At which share of Rh replaced by Al does the density of CuRhO2 (R-3m) reach 5.963 g/cm³, within 0.100 g/cm³? Calculations with PBEsol in VASP answer this. Each candidate setting must come from this list: 0, 33.3, 66.7 and 100 %.

Starting at 0 %, we get 7.142 g/cm³.

The search starts at an extreme setting, and the value there is too high. That leaves only one direction to go. Setting 66.7 % comes next and yields 5.903 g/cm³. That is within the tolerance, so the search stops here.